Adjusting shear strain between [11-20] and [0001] to reach a chosen mean nearest-neighbour distance in GaIn2BiSe6 (R3)

The question addressed is which shear strain between [11-20] and [0001] gives GaIn2BiSe6 (R3) a mean nearest-neighbour distance of 2.6875 Å to within 0.0005 Å. The answer comes from a series of PET-OMat-S calculations in UPET. Runs are possible only at the following settings: 0, +1.8, +3.6 and +5.4 %.

At 0 %, the starting point, the result is 2.6924 Å.

With the starting setting at the edge of what is available and its result above the target, the search can only proceed in one direction. It moves to +3.6 %, where the calculation returns 2.6878 Å.

The result is within the tolerance, so the workflow accepts it and stops the search.